Finding the pressure at which In5As2P3 (R3m) reaches the wanted lattice parameter a

This report tracks a search for the pressure that brings the lattice parameter a of In5As2P3 (R3m) to 4.1865 Å within 0.0060 Å, using PBEsol in VASP. Runs are possible only at 0, 1.5, 3 and 6 GPa.

Run 1 at 3 GPa gives 4.1551 Å. It is known that pressure usually shortens the lattice parameters. With the value too low, the next setting is 1.5 GPa, and it gives 4.1838 Å. The result meets the target of 4.1865 Å within tolerance, and the search is complete.